This search looks among 13 crystals that contain germanium for an elastic constant C44 of 19 GPa, within 3 GPa, calculating one candidate at a time with PET-MAD-S 1.6 in UPET 0.3.1. From earlier calculations, the mean nearest-neighbour distance is known for every candidate:

```
candidate	mean nearest-neighbour distance (Å)
AuGe2 (fluorite)	2.71
GeSn (P-3m1)	2.64
Li4MgHg2Ge (R3m)	2.77
MgGeO3 (R-3)	1.90
GeSn5N8 (I-4)	1.97
Ru3SiGe4 (P3m1)	2.42
LiBe2Ge2 (P4/nmm)	2.39
GeSnP2 (I-42d)	2.45
Sr4CdHgGe2 (R-3m)	3.38
MgZr4GeC2 (P-6m2)	2.50
In4GeSb2Se (I-42m)	2.69
Si6GeC3 (R3m)	1.96
Ge3N4 (P31c)	1.83
```

The choice is guided by earlier results for crystals that contain germanium: those with a larger mean nearest-neighbour distance mostly have a lower elastic constant C44.

Si6GeC3 is the first candidate. Its elastic constant C44 is 85 GPa. Since the result is too high, AuGe2 is chosen for its larger mean nearest-neighbour distance (2.71 Å). It gives 12 GPa. A straight line through the last two results puts the target at a mean nearest-neighbour distance of about 2.64 Å. Of those left, GeSn comes nearest (2.64 Å), and it gives 20 GPa. With the target of 19 GPa met within the tolerance, this crystal is the one that was looked for.